Picking out one of the crystals that contain selenium with a given density of states near the Fermi level

Which of these 11 crystals that contain selenium has a density of states near the Fermi level of 0.483 states/eV per atom, give or take 0.020 states/eV per atom? We go through them one by one, computing the density of states near the Fermi level with LDA in SIESTA 5.4.2. The geometries used here come from an earlier relaxation with r2SCAN.

To guide the choice, this is the mean atomic mass of every candidate, already known:

| candidate | structure | mean atomic mass (u) |
|---|---|---|
| Nb5Se3S | Cm | 81.5 |
| CoCu2PbSe4 | I-42m | 88.6 |
| TaNbSe8 | P422 | 90.6 |
| In2TeSe | R-3m | 109.1 |
| Bi2Se3 | R-3m | 131.0 |
| Ti5Se3S | Cm | 56.5 |
| Ti5Se4 | I4/m | 61.7 |
| KNi2Se2 | I4/mmm | 62.9 |
| TiCoCu2Se4 | I-42m | 68.7 |
| CuGe2Te2Se | Imm2 | 90.5 |
| HfCoCu2Se4 | I-42m | 85.0 |

For crystals that contain selenium, earlier results show that the mean atomic mass and the density of states near the Fermi level mostly move in opposite directions, with a higher mean atomic mass going along with a lower density of states near the Fermi level, and that guides the search.

We start with Bi2Se3, and its density of states near the Fermi level comes out as 0.266 states/eV per atom.

Since that is too low, In2TeSe, with a lower mean atomic mass of 109.1 u, is next. Result: 0.489 states/eV per atom.

That matches the target of 0.483 states/eV per atom, so this is the crystal the search was after.